**Finding the right pressure for a chosen product of resistivity and mean free path in Li2AuSn (F-43m)**

Calculations with PBEsol, run in GPAW, are used here to find the pressure that brings the product of resistivity and mean free path of Li2AuSn (F-43m) to 11.333 ×10⁻¹⁶ Ω m² within 0.030 ×10⁻¹⁶ Ω m². Runs are possible at 0, 1.5, 3, 4.5 and 6 GPa, and at no other settings.

Starting at 0 GPa, the calculation gives 11.882 ×10⁻¹⁶ Ω m². With the first run at a limit of the range and its value too high, the remaining candidates all lie on one side. Trying 1.5 GPa next gives 11.715 ×10⁻¹⁶ Ω m².

Drawing a straight line through the last two results points to roughly 4.9 GPa. The closest setting on offer, 4.5 GPa, yields 11.436 ×10⁻¹⁶ Ω m². The last two points, joined by a straight line, suggest about 5.6 GPa. Taking the nearest setting, 6 GPa, the result is 11.323 ×10⁻¹⁶ Ω m². This lands close enough to the target of 11.333 ×10⁻¹⁶ Ω m², and the search stops there.